The band gap of Ba2HfPbO6 (P4/mmm) depends on the strain along [001] under uniaxial stress. We look for the strain along [001] under uniaxial stress that gives 0.707 eV, within 0.030 eV. For this we run r2SCAN+SOC calculations in the unnamed plane-wave code. The runs are limited to -2.4, -1.2, 0, +1.2 and +2.4 %.

At 0 %, the first run gives 0.833 eV.

We are above the target. With one run, the trend is unknown. The next run is at +2.4 % and gives 0.564 eV.

The last two runs give a linear estimate of about +1.1 %. The nearest available setting is +1.2 %. There we get 0.696 eV.

This result matches 0.707 eV within the tolerance. So the search is complete.